**Finding the pressure at which B2AsN (P-4m2) reaches a given density**

In this exercise, the pressure is varied until the density of B2AsN (P-4m2) equals 4.97 g/cm³ within 0.01 g/cm³. The values are calculated with GFN1-xTB using tblite. Only the settings 0, 2, 4 and 8 GPa may be used for runs. Intermediate values are not accessible.

Starting at 2 GPa, we obtain 4.84 g/cm³.

Because pressure raises the density, a result that is too low tells us on which side of the current setting to look. The next run uses 8 GPa and yields 4.96 g/cm³. The result therefore meets the target within the tolerance. In total, two runs were needed.